We sought, among 11 crystals of two elements, a crystal with an elastic constant C44 of 133.8 GPa, within 6.0 GPa. The elastic constant C44 was calculated for one candidate at a time with PBEsol+D3(BJ) in SIESTA 5.4.2.

The following table lists, for each candidate, the mean nearest-neighbour distance established in earlier calculations.

| candidate | structure | mean nearest-neighbour distance (Å) |
|---|---|---|
| Al2O3 | R-3c | 1.857 |
| GeC | wurtzite | 1.974 |
| InSe | R3m | 2.653 |
| GaAs | wurtzite | 2.443 |
| GeO2 | rutile | 1.898 |
| CdTe | wurtzite | 2.783 |
| InAs | wurtzite | 2.626 |
| HgF2 | fluorite | 2.362 |
| MgO | rock salt | 2.101 |
| HgS | zinc blende | 2.540 |
| GaP | wurtzite | 2.347 |

Among crystals of two elements, a larger mean nearest-neighbour distance has in earlier results mostly gone with a lower elastic constant C44. The selection of candidates was guided accordingly.

The calculation for Al2O3, the first candidate, gives 153.5 GPa.

Being above the target, this result points to a larger mean nearest-neighbour distance. GeC, with 1.974 Å, was therefore calculated next and gives 117.0 GPa.

Joining the last two points by a straight line suggests a mean nearest-neighbour distance of roughly 1.920 Å. We therefore calculated GeO2 (1.898 Å), the closest of those left, obtaining 133.1 GPa.

This crystal meets the requirement, and no further candidates were examined.